Searching crystals that contain lutetium for a chosen band gap

We have 13 crystals that contain lutetium. We want one with a band gap of 2.420 eV, give or take 0.200 eV. Each candidate is calculated separately with AM05 in SIESTA. Keep in mind how the structures were prepared. They were relaxed earlier with PBEsol.

Before starting, look at the mean atomic mass. The table gives it for all candidates.

| candidate | mean atomic mass (u) |
|---|---|
| LuPd2Sn (Heusler) | 126.63 |
| LuRuB (P-62m) | 95.62 |
| LuVO4 (I4_1/a) | 48.32 |
| LuIn3 (Cu3Au type) | 129.86 |
| LaLuO3 (P-3m1) | 72.38 |
| Lu2ZnO4 (I4/mmm) | 68.47 |
| LuRu2Sn (Heusler) | 123.95 |
| LuNi2B2C (I4/mmm) | 54.33 |
| LuAlGa2O6 (R3) | 43.74 |
| LaLuO3 (P3m1) | 72.38 |
| LuYO3 (P6_3/mmc) | 62.37 |
| LaLuAl2O6 (Fm-3m) | 46.38 |
| BaNa3LuSe4 (P-43m) | 77.46 |

The mean atomic mass is a good guide here. For crystals that contain lutetium, earlier results show that a higher mean atomic mass mostly means a smaller band gap. We choose candidates with this in mind.

First we calculate LuAlGa2O6. The result is 3.114 eV.

The result is above what we want. We turn to LuYO3, which has a higher mean atomic mass of 62.37 u. Its calculation gives 3.217 eV.

This step did not help. The result for LuYO3 went the wrong way. The mean atomic mass is only a rough guide. So we keep searching. With the last result too high, LaLuO3 (P-3m1) follows (mean atomic mass 72.38 u, which is higher), and it gives 4.001 eV.

The result for LaLuO3 (P-3m1) is a surprise. It lies further from the target, although the mean atomic mass suggested otherwise. The mean atomic mass is not the only factor. The search continues. Since the last result is too high, LuRu2Sn is chosen next for its higher mean atomic mass of 123.95 u. The calculation gives 0.000 eV.

A linear estimate from the last two results places the target near a mean atomic mass of 92.76 u. The closest remaining candidate is LuRuB, at 95.62 u, giving 0.000 eV.

The result is below what we want. We turn to BaNa3LuSe4, which has a lower mean atomic mass of 77.46 u. Its calculation gives 2.519 eV.

So this crystal matches the target of 2.420 eV. We can stop the search now.